The aim is to find the strain along [001] under uniaxial stress at which InAs (zinc blende) has a transverse strain of −0.5 %, to within 0.1 %. Each run uses r2SCAN in VASP. Runs can be performed at -2.4, -1.2, +1.2 and +2.4 % and at no other settings.

The search begins at −2.4 %, which gives 0.9 %. It is established that a crystal that is stretched in one direction usually shrinks across it. With the value so far too high, the search continues at +1.2 %. The result is −0.4 %. The search ends here, after two runs. The result is within the tolerance.